## Searching crystals that contain magnesium for a wanted band gap

Let's search 11 crystals that contain magnesium for one whose band gap comes to 1.625 eV, within 0.060 eV, calculating one candidate at a time with PBE in VASP 6.6.1.

For every candidate, we already know the mean atomic mass, listed here:

| candidate | structure | mean atomic mass (u) |
|---|---|---|
| Ca2MgMoO6 | I4/m | 30 |
| MgAu2SnSe4 | C2/m | 107 |
| MgCdO2 | P4/mmm | 42 |
| Mg3Te2Se | C222 | 68 |
| Mg3P2 | Ia-3 | 27 |
| MgRuN2 | R3m | 38 |
| MgIn4CdTe8 | F-43m | 115 |
| Mg4CBr4 | I4/mmm | 48 |
| Mg4SiSn3N8 | P3m1 | 37 |
| MgCd2O3 | Cm | 50 |
| Mg3ZnTe4 | Pm-3m | 81 |

Earlier results for crystals that contain magnesium show that those with a higher mean atomic mass mostly have a smaller band gap, so we use that to choose.

Our first calculation is for Mg4SiSn3N8, which comes to 0.000 eV.

Below the target. Next is Mg3P2, whose mean atomic mass is lower at 27 u, giving 1.603 eV.

So the search is over, since this crystal is the one being looked for.